Biaxial strain in its plane and the film height of HfSeS (single layer)

We seek the biaxial strain in its plane at which HfSeS (single layer) has a film height of 3.33 Å, within 0.01 Å. The answer comes from r2SCAN calculations in GPAW 26.7.0. The available settings are -1, 0, +1 and +2 %. No others can be used.

First, a run at 0 %. It gives 3.29 Å.

The value is too low. A single run gives no direction, so we try -1 %. The result is 3.33 Å.

This matches the target within the tolerance, so the search ends after two runs.